At which biaxial strain in the (001) plane does the minimum direct gap of HfO2 (I4_1/amd) reach 5.37 eV? We allow a tolerance of 0.01 eV and find the answer with r2SCAN calculations in VASP. To answer this, we work with a short list of settings: -1, -0.5, 0, +0.5 and +1 %. No other settings can be used for the runs.

As a starting point we choose 0 %, and the calculation gives 5.31 eV.

The value is below the target. With only one result, we do not yet know which direction raises it, so we try +1 % next and get 5.19 eV.

The last two runs define a straight line, and that line reaches the target near -0.50 %. The closest setting on offer is -0.5 %. It gives 5.37 eV.

Because this is within the tolerance, the search is finished after three runs.